Which of these 10 crystals that contain silicon has a density of 10.91 g/cm³, within 0.30 g/cm³? I calculated the density with PET-MAD-S 1.6 in UPET 0.3.1, one candidate at a time.

This table gives the mean atomic mass of each candidate, known before the search.

| candidate | structure | mean atomic mass (u) |
|---|---|---|
| PdPtSi | half-Heusler | 109.86 |
| Si11Sn5 | Pm | 56.41 |
| CuAu3Si4 | P2/m | 95.85 |
| Hf2Ni3Si4 | Cmce | 71.71 |
| PdPtSiGe | Pmn2_1 | 100.55 |
| Ta2NbSi6 | C2/m | 69.26 |
| HfSi5Ge2C4 | Pmm2 | 42.68 |
| Al2SiO5 | Pnma | 20.26 |
| Zr3Hf5Si8 | Pm | 86.93 |
| TaW3Si8 | Cmmm | 79.76 |

The choice follows a trend seen earlier among crystals that contain silicon, where a higher mean atomic mass mostly goes with a higher density.

1. For PdPtSi, the first one I calculated, the density is 11.92 g/cm³.
2. To bring the value down I chose PdPtSiGe, with a lower mean atomic mass (100.55 u). It gives 10.72 g/cm³.

That matches the target of 10.91 g/cm³ within the tolerance, so this crystal is the one, found after two runs.